Crystals of space group P3m1: selection by transverse speed of sound

One of 13 crystals of space group P3m1 is to be found whose transverse speed of sound is 3.885 km/s, to within 0.100 km/s. r2SCAN calculations in the unnamed code treat one candidate at a time. Known beforehand is the mean atomic mass of every candidate:

| candidate | mean atomic mass (u) |
|---|---|
| Al2CuAg | 56.34 |
| TiWC | 81.24 |
| ZrNbSi | 70.74 |
| HfWC | 124.78 |
| Si4GeSn | 50.61 |
| Cu2AgRu | 84.01 |
| AlB2SbAs2 | 53.37 |
| TiVCN | 31.21 |
| YScAlN3 | 33.81 |
| Zn5HgTe5S | 99.80 |
| WMoB | 96.87 |
| ZrWC | 95.69 |
| AlNiCu | 49.74 |

In earlier results for crystals of space group P3m1, mean atomic masses and transverse speeds of sound mostly move in opposite directions. A higher mean atomic mass thus suggests a lower transverse speed of sound. The search starts with ZrNbSi, which gives 2.639 km/s. The value falls short of the target, so the choice moves to a lower mean atomic mass. YScAlN3 (33.81 u) gives 4.944 km/s. Drawing a straight line through the last two results gives a mean atomic mass of about 50.78 u. The closest remaining crystal is Si4GeSn, at 50.61 u, with 3.873 km/s. This crystal meets the target 3.885 km/s, and the search ends.